Using the unnamed code with PBEsol, the workflow calculates the band gap of 14 films with (11-20) faces that contain tellurium one by one until it finds a value of 0.38 eV, within 0.05 eV. As a starting point, the workflow draws on earlier calculations of the mean nearest-neighbour distance, listed here for every candidate.

| candidate | crystal structure | film | mean nearest-neighbour distance (Å) |
|---|---|---|---|
| PbTe(11-20) | NiAs type | 13.5 Å | 3.10 |
| Cd5TeSeS3(11-20) | R3m | 6.4 Å | 2.53 |
| Zn4TeSe2S(11-20) | P3m1 | 10.0 Å | 2.38 |
| ZnHg4Te4Se(11-20) | R3m | 9.0 Å | 2.67 |
| MgTe(11-20) | NiAs type | 10.5 Å | 2.85 |
| MgCd3Te4(11-20) | R3m | 9.2 Å | 2.76 |
| Zn5Te2Se2S(11-20) | R3m | 8.1 Å | 2.42 |
| Zn5Te4Se(11-20) | R3m | 6.4 Å | 2.53 |
| Hg5Te2Se2S(11-20) | R3m | 8.8 Å | 2.61 |
| GaBiTeO6(11-20) | P312 | 7.8 Å | 1.93 |
| Cd2TeSe(11-20) | P3m1 | 13.3 Å | 2.65 |
| ZnCdTe2(11-20) | P3m1 | 13.3 Å | 2.65 |
| Ge3TeSeS(11-20) | P3m1 | 4.0 Å | 2.53 |
| Mg2TeS(11-20) | P3m1 | 4.3 Å | 2.52 |

In earlier results for films with (11-20) faces that contain tellurium, crystals whose mean nearest-neighbour distance is larger mostly have a band gap that is smaller, which serves as a guide for the selection.

Starting the search, ZnCdTe2(11-20) is calculated first and gives 1.49 eV. This is too high, so the next candidate should have a larger mean nearest-neighbour distance. The choice is PbTe(11-20), whose mean nearest-neighbour distance is 3.10 Å, and it gives 0.40 eV. The result matches the target of 0.38 eV within the tolerance, so the search stops with this crystal.